This search covers 10 crystals of four elements. The target formation energy is -2.06 eV/atom, within 0.08 eV/atom. Candidates are calculated one after the other with r2SCAN in VASP. Known values of mean nearest-neighbour distance from earlier calculations are given in the table for each candidate.

| candidate | mean nearest-neighbour distance (Å) |
|---|---|
| GaCd2AuS4 (I-42m) | 2.3834 |
| Ga2InBi2Sb (P3m1) | 2.7335 |
| TiTa2VSi4 (Pmm2) | 2.5834 |
| Zr5HfC2N4 (Pm) | 2.2924 |
| HfTi2IrSi4 (Pm) | 2.4974 |
| Cd3BiSbAs2 (P-6m2) | 2.7106 |
| MgSn2Pb2Te5 (P4mm) | 3.1117 |
| SiGeSnO6 (Cc) | 1.7165 |
| BaSrRu2O6 (Imm2) | 2.1177 |
| TaW2Mo3C6 (P3m1) | 2.1956 |

Among crystals of four elements, a larger mean nearest-neighbour distance mostly goes with a higher formation energy, according to earlier results. We use this to choose the next candidate.

First candidate: SiGeSnO6. Its formation energy comes out at -2.20 eV/atom. Too low. So the next candidate has a larger mean nearest-neighbour distance. This is BaSrRu2O6, at 2.1177 Å. Result: -2.06 eV/atom. This crystal meets the target. The search is complete.